**Screening phosphorus-doped crystals for a target change in volume per atom**

The question here is which of 12 phosphorus-doped crystals has a change in volume per atom of -1.99 %, within 0.30 %, where the change in volume per atom is calculated with r2SCAN in VASP 6.6.1 one candidate at a time.

We start from the distance to the site's neighbours of each candidate, which earlier calculations provide, as shown in the following table.

| candidate | crystal structure | defect | mean distance to neighbours (Å) |
|---|---|---|---|
| Cd3Te2Se | P3m1 | P-doped, cell of 36 atoms | 2.526 |
| Ca3PbO | Pm-3m | P-doped, cell of 35 atoms | 2.632 |
| Hg4Te3S | I-42m | P-doped, cell of 32 atoms | 2.473 |
| ZnCdTe2 | P3m1 | P-doped, cell of 36 atoms | 2.494 |
| RuO2 | P4_2/mnm | P-doped, cell of 24 atoms | 2.140 |
| Nb3AlCN3 | Pmm2 | P-doped, cell of 32 atoms | 2.401 |
| Ta3Nb3B4C2 | P-3m1 | P-doped, cell of 36 atoms | 2.468 |
| InAlN2 | Cm | P-doped, cell of 36 atoms | 2.339 |
| Hf8N5 | P-4m2 | P-doped, cell of 26 atoms | 2.399 |
| Sn2Pb2SeS3 | R3m | P-doped, cell of 32 atoms | 2.840 |
| WMoO6 | P4cc | P-doped, cell of 32 atoms | 2.311 |
| SnPb3Te3Se | P4/mmm | P-doped, cell of 32 atoms | 2.987 |

To pick candidates, we rely on what earlier results for phosphorus-doped crystals show: those with a larger distance to the site's neighbours mostly have a smaller change in volume per atom.

For P-doped Ta3Nb3B4C2, the first candidate, the calculation yields 2.59 %.

The target lies below this value. The next crystal should have a larger distance to the site's neighbours, and P-doped Sn2Pb2SeS3, at 2.840 Å, is chosen. Its result is -1.83 %.

This crystal meets the tolerance, and the search closes after two runs.